### Finding the strain along [11-20] under uniaxial stress that gives Ta2NbN3 (P3) a target mean nearest-neighbour distance

For Ta2NbN3 (P3), find the strain along [11-20] under uniaxial stress that gives a mean nearest-neighbour distance of 2.0751 Å, to within 0.0007 Å. You compute each setting with r2SCAN in VASP. You can run the calculation only at -2.4, -1.6, -0.8 and 0 %.

A first calculation at 0 % gives 2.0849 Å. So far the result is too high. We know that stretching a crystal usually moves its atoms apart. This tells us which side to search, and the next run uses -1.6 %, which gives 2.0751 Å. This lies within the tolerance, so the search stops.